Strain along [100] under uniaxial stress and the mean nearest-neighbour distance of ZnNi (P4/mmm)

The task is to find the strain along [100] under uniaxial stress that brings the mean nearest-neighbour distance of ZnNi (P4/mmm) to 2.4633 Å. A deviation of up to 0.0005 Å is accepted. We use PBEsol in SIESTA 5.4.2. The calculations can be done at -3, -1.5, 0, +1.5 and +3 % only.

We start at 0 %. The result is 2.4667 Å. The value is too high. A single run gives no direction, so we try +3 %. The result is 2.4630 Å. This matches the target within the tolerance, so the search ends after two runs. Between the runs, the value should equal 2.4633 Å at about +2.76 %.